At which biaxial strain in the (10-10) plane does the density of SrGaGeH (P3m1) come to 5.296 g/cm³, within 0.020 g/cm³? We answered this with PET-OMat-S+D3(BJ) calculations in UPET. Only -2, -1, 0, +1 and +2 % are available as settings for the runs.

We started at −1 %. This gives 5.205 g/cm³.

It is known that stretching a crystal usually lowers its density. The result so far was too low, so the next setting was −2 %. This gave 5.287 g/cm³. This lies within the tolerance, which ends the search after two runs.